Which share of Se replaced by S gives YCuSeO (P4/nmm) a band gap of 3.034 eV? The tolerance is 0.020 eV. Runs with DD-RSH-CAM in the unnamed code settle this. These calculations start from structures relaxed with HSE06. Each run must use one of the settings 0, 25, 50, 75 and 100 %.

The first run, at 100 %, gives 3.358 eV. The first setting tried was the outermost one available. The value it produced was too high. Only one direction is left open. The next run uses 50 % and returns 3.150 eV. The last two runs define a straight line. It meets the target at about 22 %. At 25 %, the nearest setting, the value is 3.042 eV. The tolerance is met. The search is complete after three runs.

The runs are summarized below. The rows follow the sequence of calculations.

<table>
<tr><th>share replaced (%)</th><th>band gap (eV)</th></tr>
<tr><td>100</td><td>3.358</td></tr>
<tr><td>50</td><td>3.150</td></tr>
<tr><td>25</td><td>3.042</td></tr>
</table>